How the biaxial strain in the (110) plane changes the mean nearest-neighbour distance of BiTe (rock salt)

In this example we search for a value of the biaxial strain in the (110) plane. At that value, the mean nearest-neighbour distance of BiTe (rock salt) should be 3.194 Å, give or take 0.001 Å. We use LDA in SIESTA 5.4.2 for every run. Only the following settings can be chosen for a run: 0, +0.5, +1 and +1.5 %.

We begin at +1 %. The first run gives 3.186 Å. The value falls short of the target. To learn which way to go, we need another point. At 0 % we obtain 3.194 Å. This result is within the tolerance. No more runs are needed.